Finding a wanted volume per atom among crystals that contain praseodymium

Among 9 crystals that contain praseodymium, I wanted to find one with a volume per atom of 17.28 Å³, allowing 0.40 Å³. Rather than calculating all of them, I computed the volume per atom with PBE in VASP for one candidate after another.

I list here the mean atomic mass of the candidates, a quantity already available for all of them.

| candidate | mean atomic mass (u) |
|---|---|
| Pr2Mn9Co3P7 (Pm) | 56 |
| Pr2Al2NiCu (Pm) | 76 |
| PrEr3Fe14Si6 (P6/mmm) | 66 |
| Pr5Al2Co3 (I2_13) | 94 |
| PrFe3Ni (Pnma) | 73 |
| PrY7MnIn3 (P6_3mc) | 97 |
| La3PrFe5Sb8 (Amm2) | 107 |
| Pr2Fe12P7 (P-6) | 56 |
| PrMn5Ga7 (Cm) | 70 |

For crystals that contain praseodymium, previous results indicate that the volume per atom is mostly larger when the mean atomic mass is higher. This tells me which candidate to take next.

1. The first candidate is PrY7MnIn3, with a volume per atom of 28.23 Å³.
2. Since the value exceeds the target, the next candidate should have a lower mean atomic mass. I chose PrEr3Fe14Si6 (66 u) and obtained 14.27 Å³.
3. On a linear estimate, the target corresponds to a mean atomic mass of about 73 u. Among the candidates not yet tried, PrFe3Ni is closest with 73 u. Its result is 16.19 Å³.
4. A straight line through the last two results puts the target at a mean atomic mass of about 77 u. Of the remaining candidates, Pr2Al2NiCu comes nearest, at 76 u, and it gives 20.47 Å³.

The search therefore ends without a match. Taken together with the rule I followed in choosing candidates, the results so far place the wanted crystal at a mean atomic mass between 73 u and 76 u, yet none of the candidates I have not tried falls in that interval. The nearest result came from PrFe3Ni, at 16.19 Å³.